Selection of a crystal with a chosen formation energy from crystals that contain silicon

Among 15 crystals that contain silicon, one is sought whose formation energy equals -2.0715 eV/atom to within 0.1000 eV/atom. Candidates are calculated one by one with SevenNet-0 in SevenNet. The table lists the mean nearest-neighbour distance of each candidate, taken from earlier calculations.

| candidate | mean nearest-neighbour distance (Å) |
|---|---|
| SnSiO4 (Pc) | 1.74 |
| SiGe2SnO8 (Pmmm) | 1.88 |
| Mg4SiGeO8 (P3m1) | 1.82 |
| Sc2SiGeO7 (Cm) | 1.76 |
| CoNiSi2 (P2_1) | 2.32 |
| MgSiSe3 (R-3) | 2.49 |
| Zr2SiGeO8 (I-4m2) | 1.78 |
| Al5Si (C2/m) | 2.79 |
| NiPt3Si4 (Pm) | 2.40 |
| Si3Ge3N8 (R3) | 1.77 |
| NiPdRu2Si4 (Pm) | 2.41 |
| Si3N4 (P6_3/m) | 1.74 |
| Ti2Cr2SiC3 (P3m1) | 2.11 |
| Lu2SiGeO7 (Pm) | 1.77 |
| Au2HgSiTe4 (I-42m) | 2.68 |

In earlier results for crystals that contain silicon, the mean nearest-neighbour distance and the formation energy mostly rise together: a larger mean nearest-neighbour distance comes with a higher formation energy. The search uses this.

CoNiSi2 is calculated first and gives a formation energy of -0.5598 eV/atom.

A value above the target calls for a smaller mean nearest-neighbour distance. The choice is Si3Ge3N8, whose mean nearest-neighbour distance is 1.77 Å, and its result is -0.5429 eV/atom.

The result for Si3Ge3N8 moved away from the target, against the rule of thumb. The mean nearest-neighbour distance is evidently not all that counts. The search continues. A value above the target calls for a smaller mean nearest-neighbour distance. The choice is SnSiO4, whose mean nearest-neighbour distance is 1.74 Å, and its result is -2.0889 eV/atom.

The target was -2.0715 eV/atom. This crystal meets it within the tolerance, so the search stops here.